Here the question is which of 10 crystals that contain aluminium reaches a density of 3.381 g/cm³, give or take 0.100 g/cm³. The density is computed for one candidate at a time, with PBE in the unnamed plane-wave code.

The following table lists the candidates together with their known mean atomic mass.

```
candidate	mean atomic mass (u)
AlIn2B2As (Cm)	58.86
AlO6 (R-3m)	17.57
Al3Sn2H3 (Pm-3m)	40.17
AlCu5 (P6/mmm)	57.45
Al2O5 (Pmmn)	19.14
TiAl3 (I4mm)	32.20
Sr2AlO (P-3m1)	54.56
Sc5Al (P-3m1)	41.96
AlNi3 (Im-3m)	50.77
Al4Ni3Pd (Im-3m)	48.80
```

We can use a trend from earlier results for crystals that contain aluminium: those with a higher mean atomic mass mostly show a higher density.

Starting with AlCu5, we obtain 4.409 g/cm³.

Because the last result is too high, the next choice is AlNi3, a crystal with a lower mean atomic mass (50.77 u). It gives 6.346 g/cm³.

AlNi3 does not follow the rule of thumb, since its result lies further from the target. So the mean atomic mass is not all that counts, and the search continues. Because the last result is too high, the next choice is Al2O5, a crystal with a lower mean atomic mass (19.14 u). It gives 2.782 g/cm³.

Since the result is below the target, the next candidate should have a higher mean atomic mass. We choose TiAl3 (32.20 u), which gives 3.355 g/cm³.

That is within the tolerance, so the search ends with this crystal.